### Selecting a crystal from crystals that contain selenium by its minimum direct gap

The task is to find, among 9 crystals that contain selenium, a crystal with a minimum direct gap of 1.249 eV to within 0.040 eV. Each candidate is calculated in turn with PBE+rVV10L in VASP. For each candidate, the volume per atom has already been calculated, and these values are collected in the following table.

| candidate | structure | volume per atom (Å³) |
|---|---|---|
| Mo2Te3Se | P3m1 | 24.23 |
| Ge4SnSeS4 | R3m | 21.56 |
| W2SeS3 | P3m1 | 18.91 |
| MoTeSe | P-3m1 | 23.11 |
| LiInSe2 | R-3m | 21.69 |
| Mo2SeS3 | P3m1 | 18.79 |
| FeSeS | Pmn2_1 | 14.94 |
| PbAs2Te2Se2 | R-3m | 27.28 |
| Pb6Te3SeS2 | P31m | 38.90 |

Previous results for crystals that contain selenium suggest that their minimum direct gap mostly falls as the volume per atom rises, being smaller where the volume per atom is larger. This relation guided which candidates were tried. The first candidate is PbAs2Te2Se2, whose minimum direct gap comes out as 0.212 eV. With the result too low, the search moves to Mo2SeS3, whose volume per atom of 18.79 Å³ is smaller, and obtains 1.264 eV. Its value matches the target of 1.249 eV within the tolerance, so this crystal is the one the search was looking for.